## A target density among crystals that contain aluminium

Among 11 crystals that contain aluminium, we look for one with a density of 5.2 g/cm³, to within 0.1 g/cm³. Each candidate is calculated in turn with TPSS, using VASP 6.6.1. The following table shows the mean atomic mass, which is known for every candidate.

```
candidate   structure  mean atomic mass (u)
Sc3AlO6            R3                    26
LiAl            Fd-3m                    17
Al2AsN             Cm                    36
Al2TeS2        I4_1md                    49
Al2GaAs2P        P3m1                    51
Al6SiGe         P-6m2                    33
AlIn5N6            R3                    57
AlInSbAs         Pmm2                    85
TiAlPtRu         P4mm                    93
AlGa3As2N2       P3m1                    52
Al3Mo2           Fmmm                    55
```

We are guided by earlier results for crystals that contain aluminium, in which those with a higher mean atomic mass mostly show a higher density. The search begins with Al2TeS2, whose density turns out to be 3.1 g/cm³. Too low. The next candidate, AlIn5N6, has a higher mean atomic mass of 57 u and gives 6.4 g/cm³. Treating the last two results as lying on a straight line, we expect the target near a mean atomic mass of 54 u. We take Al3Mo2, whose mean atomic mass of 55 u is closest, and get 5.8 g/cm³. The result exceeds the target. Next comes Al2GaAs2P, with a lower mean atomic mass of 51 u, and it gives 3.8 g/cm³. Since the value is too low, we pick a candidate with a higher mean atomic mass. That is AlGa3As2N2, at 52 u, which yields 5.2 g/cm³. So this is the crystal in question, and no further candidates need to be checked.